Here the search runs over 10 crystals that contain molybdenum: the aim is a formation energy of -0.5313 eV/atom, within 0.0200 eV/atom, and each candidate is calculated on its own with MACE-MPA-0 in MACE. Previous calculations supply the mean nearest-neighbour distance of all the candidates, gathered in the table below.

\begin{tabular}{lrr}
\hline
candidate & structure & mean nearest-neighbour distance (Å) \\
\hline
TaCrMo2N4 & P-6m2 & 2.15 \\
Ta2NbCo12Mo & Imm2 & 2.49 \\
Ta3Co2Mo & Fmm2 & 2.55 \\
WMo3N4 & Fdd2 & 2.17 \\
Ti2Mo3 & C2/m & 2.70 \\
NbCo4Mo & F-43m & 2.49 \\
CeMoSi & P4/nmm & 2.74 \\
HfNbMo2N4 & P4/mmm & 2.15 \\
Nb2Co7Mo4 & R3m & 2.49 \\
Nb3Mo & Fm-3m & 2.83 \\
\hline
\end{tabular}

For crystals that contain molybdenum, past results indicate that the mean nearest-neighbour distance and the formation energy tend to rise together. A larger mean nearest-neighbour distance therefore points to a higher formation energy, which informs the next choice.

We start with Ta2NbCo12Mo, which gives -0.1577 eV/atom.

Since the value is above the target, a crystal with a smaller mean nearest-neighbour distance comes next. TaCrMo2N4, whose mean nearest-neighbour distance is 2.15 Å, yields -0.5413 eV/atom.

That settles it: this is the crystal that meets the target of -0.5313 eV/atom.